Among 11 films with (0001) faces, we seek one with an ionisation energy of 8.81 eV ± 0.20 eV, computing candidates in turn with r2SCAN using VASP. Geometries come from an earlier relaxation with PBEsol. Each candidate's band gap, taken from earlier calculations, is listed in the table.

| candidate | crystal structure | film | band gap (eV) |
|---|---|---|---|
| Te(0001) | P3_221 | 11.9 Å | 0.35 |
| SnO2(0001) | P3_121 | 6.3 Å | 1.85 |
| CO2(0001) | P3_121 | 6.1 Å | 5.72 |
| SiO2(0001) | P3_121 | 9.1 Å | 4.32 |
| In2O3(0001) | R-3c | 4.9 Å | 1.72 |
| Ba9GaIn2N9(0001) | – | 8 Å, In at the surface | 0.91 |
| Al3InO6(0001) | – | 9 Å, In at the surface | 2.52 |
| Al2O3(0001) | R-3c | 4.3 Å | 4.06 |
| Si3N4(0001) | P6_3/m | 5.8 Å | 2.78 |
| MgGeO3(0001) | R-3 | 13.8 Å | 4.53 |
| Al5InO9(0001) | – | 13 Å, In at the surface | 2.46 |

Guided by earlier results, in which films with (0001) faces with a larger band gap mostly show a higher ionisation energy, the search proceeds accordingly.

1. First, In2O3(0001) is calculated: 5.78 eV.
2. The value is too low. SiO2(0001), with a larger band gap (4.32 eV), gives 8.73 eV.

With this result, the crystal matching 8.81 eV is found.